**Which of the crystals of space group P6_3/mmc that contain selenium meets the band gap requirement**

The goal is a band gap of 1.978 eV, within 0.080 eV, and the candidates are 13 crystals of space group P6_3/mmc that contain selenium. Calculations with PBEsol in VASP 6.6.1 are done for one candidate at a time.

Previous calculations provide the mean nearest-neighbour distance for all candidates, summarised here.

```json
[
  {"candidate": "LaSeF", "mean nearest-neighbour distance (Å)": 2.66},
  {"candidate": "AlAgSe2", "mean nearest-neighbour distance (Å)": 2.47},
  {"candidate": "NaNbSe2", "mean nearest-neighbour distance (Å)": 2.68},
  {"candidate": "CaSe", "mean nearest-neighbour distance (Å)": 2.87},
  {"candidate": "CsLiSe2", "mean nearest-neighbour distance (Å)": 2.89},
  {"candidate": "Cs2Se", "mean nearest-neighbour distance (Å)": 3.58},
  {"candidate": "BaZrSe3", "mean nearest-neighbour distance (Å)": 2.84},
  {"candidate": "HgSe", "mean nearest-neighbour distance (Å)": 2.63},
  {"candidate": "NaLiSe2", "mean nearest-neighbour distance (Å)": 2.68},
  {"candidate": "RbLiSe2", "mean nearest-neighbour distance (Å)": 2.83},
  {"candidate": "BaNiSe3", "mean nearest-neighbour distance (Å)": 2.59},
  {"candidate": "ScSe", "mean nearest-neighbour distance (Å)": 2.67},
  {"candidate": "MgSe2", "mean nearest-neighbour distance (Å)": 2.50}
]
```

The selection is guided by a trend seen in earlier results for crystals of space group P6_3/mmc that contain selenium: a larger mean nearest-neighbour distance mostly comes with a larger band gap.

1. A first calculation for NaLiSe2 gives a band gap of 0.312 eV.
2. Since the value is too low, the next choice is Cs2Se, with a larger mean nearest-neighbour distance of 3.58 Å. The result is 1.957 eV.

That value is close enough to 1.978 eV, so this crystal is the one sought, found after two runs.